Which of the crystals that contain calcium has the wanted band gap?

The task is to find, among 14 crystals that contain calcium, a crystal whose band gap is 2.462 eV, to within 0.200 eV. Each candidate is calculated in turn with LAK in VASP. These calculations start from structures that had been relaxed with r2SCAN, not with the method used for the values themselves.

For each candidate we already know the mean atomic mass, as the following table shows.

| candidate | structure | mean atomic mass (u) |
|---|---|---|
| CaSnPb2 | P4/mmm | 143.3 |
| Ca2CuCl2O2 | I4/mmm | 35.2 |
| Ca3HfTiO7 | I4mm | 38.2 |
| CaZn2O3 | P3m1 | 36.5 |
| CaTiO3 | Pnma | 27.2 |
| CaIrO3 | Cmcm | 56.1 |
| CaRuO3 | Cmcm | 37.8 |
| Ca5Ga2As6 | Pbam | 60.7 |
| CaRuO3 | I4/mcm | 37.8 |
| CaSc2FeO6 | R-3 | 28.2 |
| CaMg2S3O12 | P6_3/m | 20.9 |
| Ca2In | Pnma | 65.0 |
| CaGeH2O4 | I-42d | 22.3 |
| CaMgHN | Imma | 19.8 |

Among crystals that contain calcium, earlier results show a general pattern: where the mean atomic mass is higher, the band gap is mostly smaller. This helps guide the search.

1. The search starts with CaRuO3 (I4/mcm), which gives 0.000 eV.
2. Below the target: a lower mean atomic mass is needed, and CaMgHN, at 19.8 u, gives 2.496 eV.

This crystal therefore meets the target, and the search stops after two runs.